Which of the crystals of space group F-43m has the wanted elastic constant C44

The task is to pick from 9 crystals of space group F-43m the one whose elastic constant C44 is 17.1 GPa, to within 0.8 GPa. Each candidate in turn is calculated with SevenNet-0, using SevenNet. Earlier calculations give the volume per atom of each candidate:

| candidate | volume per atom (Å³) |
|---|---|
| V4AlTe8 | 27.478 |
| V4AlSe8 | 20.907 |
| InCu4Pd | 13.935 |
| MgAl2N2F2 | 11.506 |
| MgSc4ZnO8 | 12.262 |
| ZnIn4HgO8 | 14.097 |
| MgIn2N2F2 | 14.999 |
| LiLuRhSb | 17.833 |
| MgGa2N2F2 | 12.711 |

In crystals of space group F-43m, a larger volume per atom tends to come with a lower elastic constant C44. Earlier results show this, and it steers the next pick. The first calculation, for LiLuRhSb, gives an elastic constant C44 of 47.1 GPa. We need to come down, so we choose V4AlTe8, whose volume per atom is larger, at 27.478 Å³. This gives 16.8 GPa. This crystal fits. No further candidate is needed.